The aim is a shear modulus of 74.5 GPa (within 7.0 GPa) among 9 crystals that contain carbon. PET-OMat-S calculations in UPET treat one candidate at a time. From earlier calculations, the formation energy of every candidate is already known and is given in the following table.

| candidate | structure | formation energy (eV/atom) |
|---|---|---|
| VC | rock salt | -0.4773 |
| Ti3V3C2N4 | C2/m | -1.1818 |
| HfNbAl3C4 | P-6m2 | -0.4122 |
| In5C3N | P6_3mc | 0.7783 |
| TaNb4C5 | R-3m | -0.5465 |
| HfAlSiC | R3m | -0.2720 |
| MoC | NiAs type | -0.0308 |
| Ta4CN | P2_1/m | -0.7488 |
| Mn4BC | Pbcm | -0.1725 |

Among crystals that contain carbon, a higher formation energy has mostly gone with a lower shear modulus in earlier results. The choice of candidates follows this trend. First in line is HfAlSiC, with a shear modulus of 49.5 GPa. Since the value is too low, VC is tried next, having a lower formation energy of -0.4773 eV/atom. It yields 215.1 GPa. Next comes HfNbAl3C4, whose formation energy of -0.4122 eV/atom is closest to the linear estimate of -0.3030 eV/atom. Its result is 140.9 GPa. Combining the completed calculations with the search criterion places the formation energy of the sought crystal between -0.4122 eV/atom and -0.2720 eV/atom. None of the untested candidates lies within this window. Among the crystals computed so far, HfAlSiC came closest, with 49.5 GPa.